## Locating a wanted mean nearest-neighbour distance among crystals of space group I4_1md

This section seeks, among 10 crystals of space group I4_1md, a crystal whose mean nearest-neighbour distance equals 2.902 Å to within 0.020 Å, with each candidate calculated in turn using PBEsol as implemented in Quantum ESPRESSO.

For all candidates the mean atomic mass is known in advance, as the following table shows.

| candidate | mean atomic mass (u) |
|---|---|
| TaAlS4 | 56.0 |
| AlIrO4 | 47.2 |
| ZrNbCN | 52.5 |
| GaIrO4 | 54.3 |
| LaAgSeO | 85.4 |
| InIrO4 | 61.8 |
| HfNbCN | 74.4 |
| LaAlPb | 124.4 |
| TiTaO4 | 48.8 |
| NbVO4 | 34.6 |

Earlier results for crystals of space group I4_1md show that those with a higher mean atomic mass mostly have a larger mean nearest-neighbour distance, and this trend guides the choice of candidates.

The search opens with TaAlS4, for which the mean nearest-neighbour distance comes to 2.361 Å.

The result lies below the target, so the next candidate should have a higher mean atomic mass. This is LaAgSeO, whose mean atomic mass is 85.4 u, and it yields 2.353 Å.

Contrary to what the rule of thumb suggests, the value for LaAgSeO lies further from the target, and the mean atomic mass clearly does not account for everything. The search proceeds nonetheless. Because the value is below the target, LaAlPb is tried next, since its mean atomic mass of 124.4 u is higher. It returns 2.909 Å.

This crystal thus meets the target of 2.902 Å, which concludes the search.